Target: an in-plane stress of 3.2 GPa for NiPt7 (P2/m), within 0.7 GPa. Calculations with MEAM in LAMMPS search over biaxial strain in the (001) plane. Runs can be made at -2, -1, +1 and +2 % and at no other settings.

Run one: −1 %, with −3.8 GPa.

The current value is too low. As more stretching needs more tensile stress, the search steps to +1 % and obtains 3.3 GPa.

The result lies within tolerance, and the search is complete after two runs.

Interpolation between the runs gives about +0.97 % for exactly 3.2 GPa.